### Search among crystals of space group P-3m1 for a given band gap

The aim is to find which of 10 crystals of space group P-3m1 has a band gap of 3.4 eV, within 0.1 eV. The band gap is calculated with LDA in GPAW, one candidate at a time. The crystal structures were relaxed beforehand with PBE.

The candidates, with their known mean atomic mass:

| candidate | mean atomic mass (u) |
|---|---|
| VMoAs2 | 74 |
| LuYAl2O6 | 41 |
| LaGa2BiO6 | 58 |
| NiCuSb2 | 91 |
| LaLu2BiO6 | 79 |
| Ce2ZrO6 | 52 |
| Mg3ZnO4 | 25 |
| NiAuSb2 | 125 |
| Ta2WC3 | 97 |
| NiAgSb2 | 103 |

For crystals of space group P-3m1, earlier results show that a higher mean atomic mass mostly goes with a smaller band gap, and the choice of candidates follows this.

First, LaGa2BiO6 is calculated: 2.1 eV.

Since the value falls short of the target, LuYAl2O6 follows, with a lower mean atomic mass (41 u) and a result of 3.4 eV.

This crystal satisfies the target within tolerance and is the one sought.